## How biaxial strain in the (001) plane controls the density of states near the Fermi level of Ta3Nb4Ru7 (P4mm)

Goal of this search: a density of states near the Fermi level of 1.03 states/eV per atom for Ta3Nb4Ru7 (P4mm), with a tolerance of 0.01 states/eV per atom. The setting varied is biaxial strain in the (001) plane. Calculations use PBEsol in SIESTA 5.4.2. All structures come from an earlier relaxation with PBE. The choice of settings is fixed. Calculations can be done at 0, +0.75, +1.5 and +2.25 %, and at no other values.

The search begins at +1.5 %, with a result of 0.98 states/eV per atom.

Below target. To learn which way to move, a second run is made at +2.25 %. It gives 1.03 states/eV per atom. Close enough. The target of 1.03 states/eV per atom is reached, and the search ends after two runs.